The aim is to find the pressure at which ZnO (wurtzite) attains a change in volume per atom of -1.91 %, to within 0.20 %. Calculations with Tersoff in LAMMPS provide the answer. Runs are available at 2, 4, 6 and 8 GPa and at no other settings.

The search starts at 4 GPa, where the result is -2.56 %. We need a second point to find the direction, as the result is too low. At 6 GPa, the calculation yields -3.72 %. The linear estimate from the last two runs points to about 2.9 GPa. We run the nearest available setting, 2 GPa, and obtain -1.32 %. Neither 2 GPa nor 4 GPa brings the result within the tolerance, although the target of -1.91 % lies between their values. The search therefore reports 2 GPa as the closest, with -1.32 %, and estimates from a straight line between the two that the target lies at about 3.0 GPa.